This search asks which of 15 crystals that contain molybdenum reaches a formation energy of -1.55 eV/atom, within 0.06 eV/atom. The formation energy is computed for a single candidate at each step, with PBEsol in the unnamed code.

For each candidate, the volume per atom is known from earlier calculations and appears below.

| candidate | structure | volume per atom (Å³) |
|---|---|---|
| Ti2GaMo | P4/mmm | 15.34 |
| V3MoC2 | P-3m1 | 11.02 |
| Ti3MoN4 | Cmmm | 9.41 |
| W4Mo | Fmmm | 15.62 |
| TaNbMo4 | Cmmm | 16.00 |
| TiMoGe | I4/mmm | 15.70 |
| CuIrMo2 | Pmm2 | 13.99 |
| TaMoN | P3m1 | 12.65 |
| MoSiAs | P4/nmm | 15.08 |
| W3MoO12 | Pmm2 | 13.90 |
| WMo3 | P4/mmm | 15.42 |
| HfVMoC2 | R3m | 11.80 |
| TiVIrMo | F-43m | 14.15 |
| TiNbMo2 | Heusler | 15.78 |
| Cr3MoAs4 | P2/m | 15.65 |

Among crystals that contain molybdenum, a larger volume per atom has mostly gone with a higher formation energy in earlier results, which helps us decide what to try.

Our first calculation is for Cr3MoAs4, and it gives a formation energy of -0.12 eV/atom. That is too high, so the next candidate should have a smaller volume per atom: V3MoC2, with 11.02 Å³. It gives -0.46 eV/atom. Too high. We move to Ti3MoN4, whose volume per atom is smaller at 9.41 Å³, and get -1.54 eV/atom. That meets the target of -1.55 eV/atom, and this crystal is the one we were after.